### Candidate search for a specified formation energy among crystals that contain tin

Calculations with PET-OMat-S in UPET 0.3.1 were run on one candidate at a time to find which of 11 crystals that contain tin had a formation energy of −0.4930 eV/atom, within 0.0300 eV/atom.

Earlier calculations had already given mean nearest-neighbour distance for every candidate. These values are listed below.

| candidate | mean nearest-neighbour distance (Å) |
|---|---|
| Ge5Sn2Pb (R3m) | 2.62 |
| SnPbSe2 (R-3m) | 3.05 |
| PdSnTe2S2 (P2/m) | 2.61 |
| NiAg5Sn2 (Pmm2) | 2.83 |
| Ca2SnPI3 (P4/mmm) | 3.09 |
| Si3Sn3N8 (R3) | 1.82 |
| Sr4Sn2BiSbP4 (I4mm) | 2.69 |
| Si3Ge4SnC8 (Fmm2) | 1.95 |
| Sn2TeS (C2/m) | 2.91 |
| ZnCuAgSnSe4 (C2) | 2.50 |
| Si3Ge10Sn3 (Imm2) | 2.47 |

For crystals that contain tin, earlier results indicated that formation energy mostly fell as mean nearest-neighbour distance rose, with a larger mean nearest-neighbour distance giving a lower formation energy. Candidates were chosen accordingly.

The first candidate was PdSnTe2S2, with a formation energy of −0.1989 eV/atom. The value was too high. The search moved to a larger mean nearest-neighbour distance with NiAg5Sn2 (2.83 Å), which gave 0.0176 eV/atom. With NiAg5Sn2, the value went the wrong way despite the rule of thumb, so mean nearest-neighbour distance was not the only factor. The search was continued. To bring the value down toward the target, Ca2SnPI3 was taken next for its larger mean nearest-neighbour distance of 3.09 Å. The result was −1.0621 eV/atom. A straight line through the last two results put the target at a mean nearest-neighbour distance of about 2.95 Å. Of the remaining candidates, Sn2TeS came nearest, with 2.91 Å, and it gave −0.3279 eV/atom. The last two results, joined by a straight line, suggested a mean nearest-neighbour distance of about 2.95 Å. The next run was therefore for SnPbSe2, at 3.05 Å, and gave −0.5022 eV/atom. This crystal was accepted as the one sought, which ended the search.